We want to find, among 10 crystals of two elements, one with a band gap of 0.749 eV give or take 0.050 eV. Each candidate is calculated in turn using GPAW with LDA. The geometries going into these calculations come from a prior relaxation with r2SCAN+D3(BJ). To guide the choice, here is the known mean atomic mass of each candidate.

```
candidate	structure	mean atomic mass (u)
NbTe2	CdI2 type	116.04
HgSe	Pnma	139.78
WTe2	Pmn2_1	146.35
ZrTe2	Cmce	115.47
HgI	wurtzite	163.75
Te2C	rutile	89.07
InSe	R3m	96.90
In2Se3	P-3m1	93.31
BeCl2	CdI2 type	26.64
NbBr4	C2/m	82.50
```

Previous results for crystals of two elements show band gap mostly decreasing as mean atomic mass increases, so the candidates are chosen with that in mind.

For In2Se3, the first candidate, we get 0.000 eV. Since we fell short, the next choice is NbBr4, with a lower mean atomic mass of 82.50 u. Its result is 0.723 eV. Since the value is within the tolerance, this is the crystal the search was meant to find.